We want the strain along [010] under uniaxial stress at which Ni2Pt2SiGe3 (Pm) has a density of 10.60 g/cm³, to within 0.01 g/cm³. The runs below use PBEsol in CP2K 2026.2. For this question, the choice is limited to 0, +1.2, +2.4 and +3.6 %, since those are the only settings at which runs are possible.

Run 1 is at +1.2 % and yields 10.62 g/cm³.

At this point the result is too high. It is known that stretching a crystal usually lowers its density. Following that, the next run uses +3.6 %, and the value there is 10.56 g/cm³.

Fitting a straight line to the last two runs gives about +2.0 %. The nearest available setting, +2.4 %, yields 10.59 g/cm³.

That meets the target within the tolerance, which ends the search after three runs.

Below is the complete list of runs, kept in the order in which they were done.

<table>
<tr><th>strain (%)</th><th>density (g/cm³)</th></tr>
<tr><td>1.2</td><td>10.62</td></tr>
<tr><td>3.6</td><td>10.56</td></tr>
<tr><td>2.4</td><td>10.59</td></tr>
</table>